Finding a target band gap among crystals of space group R3

Which of 13 crystals of space group R3 has a band gap of 1.91 eV, within 0.10 eV? The band gap is calculated with WC in SIESTA, one candidate at a time.

From earlier calculations, each candidate has a known volume per atom:

| candidate | volume per atom (Å³) |
|---|---|
| HfZn2SiO6 | 10.00 |
| Hf2ZnCdO6 | 12.13 |
| KNaNb2O6 | 12.66 |
| HfTiCd2O6 | 12.39 |
| InAu4Bi | 20.30 |
| ScGaIn2O6 | 11.85 |
| HfZn2GeO6 | 10.61 |
| HfCd2SnO6 | 13.07 |
| HfZn2SnO6 | 11.49 |
| ScAlGaBiO6 | 10.96 |
| ScGa2InS6 | 19.93 |
| NaNb2AgO6 | 12.08 |
| MgZn4CdO6 | 12.41 |

Earlier results for crystals of space group R3 show that those with a larger volume per atom mostly have a smaller band gap. This guides the choice. For Hf2ZnCdO6, the first candidate, the band gap is 3.37 eV. That is too high, so a crystal with a larger volume per atom is next: ScGa2InS6, whose volume per atom is 19.93 Å³. It gives 1.15 eV. That is too low, so a crystal with a smaller volume per atom is next: KNaNb2O6, whose volume per atom is 12.66 Å³. It gives 1.89 eV. That matches the target of 1.91 eV, so this is the crystal the search was looking for. Total: three runs.